**A target mean nearest-neighbour distance among crystals that contain niobium**

The aim is to find, among 11 crystals that contain niobium, a crystal whose mean nearest-neighbour distance is 2.64 Å within 0.03 Å. We calculate one candidate after another, using LAK in VASP.

The table below lists the known mean atomic mass of each candidate.

```
candidate  structure  mean atomic mass (u)
TaNbAs2         Imm2                 105.9
TaNbN2          Pmm2                  75.5
Ta3Nb          Fm-3m                 158.9
Ba2NbO4       I4/mmm                  61.7
NbRuMo2        F-43m                  96.5
NbMo            R-3m                  94.4
ZrNbCN           R3m                  52.5
Ba2YNbO6       Fm-3m                  55.2
Ti2NbN3       I4/mmm                  38.4
TiNbB4        P6/mmm                  30.7
NbV             Cmmm                  71.9
```

For crystals that contain niobium, earlier results suggest that the mean nearest-neighbour distance is mostly larger where the mean atomic mass is higher. We let this guide the search.

Our first choice is Ta3Nb. Its mean nearest-neighbour distance is 2.91 Å.

To bring the result down, we choose TaNbAs2, whose mean atomic mass is lower at 105.9 u. The calculation gives 2.64 Å.

Its value matches the target of 2.64 Å within the tolerance, so this is the crystal the search was meant to find.